### Adjusting the biaxial strain in the (001) plane until YAlGa2N4 (Pm) has the wanted band gap

You want to know what biaxial strain in the (001) plane brings the band gap of YAlGa2N4 (Pm) to 3.221 eV, give or take 0.005 eV. I find out with GLLB-SC in GPAW 26.7.0. The geometries are those relaxed with LDA, a separate step with another method. I can run the calculations at -2.4, -1.6, -0.8 and 0 % and at no other settings.

I start at 0 % and get 3.188 eV.

A value below the target came from the very first run, which used an extreme setting. Only the settings on the opposite side are left, and −1.6 % is tried next, giving 3.257 eV.

Drawing a straight line through the last two results, I expect the target near −0.77 %. I run the nearest available setting, −0.8 %, and get 3.223 eV.

That is within the tolerance, and the search stops here.